Setting biaxial strain in the (0001) plane to reach a given in-plane stress in Sn2Se3S (P-3m1)

Task: find the biaxial strain in the (0001) plane at which the in-plane stress of Sn2Se3S (P-3m1) reaches 0.559 GPa, within 0.100 GPa. Calculations with PBE+D3(BJ) in VASP 6.6.1. Runs are available only at -1, -0.5, +0.5 and +1 %.

Start at -0.5 %. Result: -0.615 GPa. Because more stretching needs more tensile stress, a value that is too low calls for a step toward +0.5 %. Run at +0.5 %: 0.584 GPa.

This is within the tolerance around the target of 0.559 GPa, so the search ends here after two runs. Interpolated setting for exactly 0.559 GPa: about +0.479 %.